We want the strain along [111] under uniaxial stress that brings the band gap of CdS2 (Pa-3) to 0.866 eV, allowing 0.005 eV either way. Calculations with LDA in Quantum ESPRESSO settle this. The crystal structures used here had been relaxed beforehand with PBEsol. Calculations are only available at the following settings: 0, +1, +2 and +3 %.

At 0 %, the first run gives 0.970 eV.
A first run at the outermost setting gave a value that was too high. The only way to go from there is toward the other end, so we tried +1 % next and got 0.940 eV.
From a straight line through the two latest points, the target should lie near +3.5 %. At +3 %, the nearest available setting, we get 0.867 eV.
This meets the target of 0.866 eV within the tolerance, so no further runs are needed.